## The band gap of crystals of four elements: locating a target value

Which of the 14 crystals of four elements has a band gap of 3.74 eV? A result within 0.20 eV is accepted, and the band gap is obtained for each candidate separately from G0W0@PBE calculations in VASP. Prior to these calculations, each crystal structure was relaxed with PBE.

The following table gives the known mean atomic mass of every candidate.

| candidate | mean atomic mass (u) |
|---|---|
| Al2Ga2As3P (Fmm2) | 56.14 |
| MgScGaO4 (R3m) | 29.00 |
| Y3BePS4 (P-43m) | 48.33 |
| BaTi2SnO6 (P4mm) | 44.78 |
| ZrCdSeC (P3m1) | 73.65 |
| LaAgSO (P4/nmm) | 73.71 |
| Sc2SiGeO7 (Cm) | 27.51 |
| Al2Ga4Sb3P3 (Cm) | 65.92 |
| Ba2TaAlO6 (P4/mmm) | 57.86 |
| Mg2TiGeO6 (R3) | 26.51 |
| Ge2Pb2TeSe3 (Cm) | 115.52 |
| Sr2HfTiO6 (Fm-3m) | 49.76 |
| Al3SbAsP (Imm2) | 51.43 |
| Ca2ZrTiO6 (C2/m) | 31.52 |

Among crystals of four elements, a higher mean atomic mass has mostly been found to go with a smaller band gap. The choice of candidates is guided accordingly.

Sc2SiGeO7 is calculated first. The result is 7.07 eV.

This is too high, so a crystal with a higher mean atomic mass is taken next: ZrCdSeC, whose mean atomic mass is 73.65 u. It gives 1.39 eV.

From a linear estimate based on the last two results, the target should be met at a mean atomic mass near 54.56 u. The closest candidate left is Al2Ga2As3P, with 56.14 u, for which 1.74 eV is obtained.

Since the result falls short of the target, the next candidate should have a lower mean atomic mass. Ca2ZrTiO6 is chosen (31.52 u), and 4.39 eV is obtained.

The linear estimate from the last two results is a mean atomic mass of about 37.56 u. Since BaTi2SnO6, at 44.78 u, is the closest candidate remaining, it is calculated next, giving 2.87 eV.

On the basis of the results obtained and the rule used to guide the search, the required crystal is expected to have a mean atomic mass between 31.52 u and 44.78 u. None of the candidates not yet calculated falls within this interval. The closest value found is that of Ca2ZrTiO6, 4.39 eV, and the search is therefore ended after five runs.